At which pressure does Cd3Te2Se (P3m1) have a minimum optical phonon frequency of 25.17 cm⁻¹? A deviation of up to 0.70 cm⁻¹ is accepted. The search uses LDA calculations run in VASP 6.6.1. Only the settings 0, 1.5, 3 and 4.5 GPa are available for runs.

A first run at 0 GPa gives 28.35 cm⁻¹.

The first run used a setting at one end of the range. Its result was too high. Only settings on one side now remain. The next run uses 1.5 GPa. It gives 24.85 cm⁻¹.

This lies within the tolerance. The search ends after two runs.

Interpolating between the runs gives about 1.36 GPa for exactly 25.17 cm⁻¹.